### Screening crystals of space group Cm for a wanted maximum zone-centre phonon frequency without LO shift

The question for this entry: which of 13 crystals of space group Cm has a maximum zone-centre phonon frequency without LO shift of 329 cm⁻¹, within 10 cm⁻¹? We calculate the maximum zone-centre phonon frequency without LO shift with SevenNet-0 in SevenNet 0.13.0, one candidate at a time. The following table collects the bulk modulus of the candidates from earlier calculations.

```json
[
  {"candidate": "Al2CuAg", "bulk modulus (GPa)": 110},
  {"candidate": "Co2SbAs", "bulk modulus (GPa)": 135},
  {"candidate": "TaNb5C3N3", "bulk modulus (GPa)": 296},
  {"candidate": "AlB5Sb6", "bulk modulus (GPa)": 98},
  {"candidate": "Si5Sn7", "bulk modulus (GPa)": 49},
  {"candidate": "AlGa4P5", "bulk modulus (GPa)": 73},
  {"candidate": "SnPb2SeS2", "bulk modulus (GPa)": 42},
  {"candidate": "Zr2HfTiSi8", "bulk modulus (GPa)": 133},
  {"candidate": "Ga2SiGeO7", "bulk modulus (GPa)": 127},
  {"candidate": "Cd7Te4Se2S", "bulk modulus (GPa)": 36},
  {"candidate": "Hg5Se2S3", "bulk modulus (GPa)": 45},
  {"candidate": "Si4Ge5Sn", "bulk modulus (GPa)": 65},
  {"candidate": "MgZn2CdO4", "bulk modulus (GPa)": 116}
]
```

For crystals of space group Cm, earlier results show a maximum zone-centre phonon frequency without LO shift that is mostly higher where the bulk modulus is higher. We let this guide which candidate to try. First up is SnPb2SeS2, with a result of 219 cm⁻¹. Below target, so we go to AlGa4P5, whose bulk modulus is higher at 73 GPa. Result: 378 cm⁻¹. From the two latest results, a straight line gives a bulk modulus of roughly 63 GPa. Among those left, Si4Ge5Sn is nearest with 65 GPa, and its result is 335 cm⁻¹. That is within the tolerance, so this is the crystal we were looking for.